Which biaxial strain in the (0001) plane brings the maximum zone-centre phonon frequency without LO shift of MgGeN2 (P3m1) to 825 cm⁻¹, within 1 cm⁻¹? Calculations with PBE+D3(BJ), done in VASP, settle this. The choice of setting is limited to -2.25, -1.5, -0.75 and 0 %.

At -2.25 %, the first run gives 834 cm⁻¹.
The first run used a setting at one end of the range. Its value was too high. Only settings on one side remain. The next run uses -1.5 %. It gives 825 cm⁻¹.
The result is close enough to the target. No further run is needed.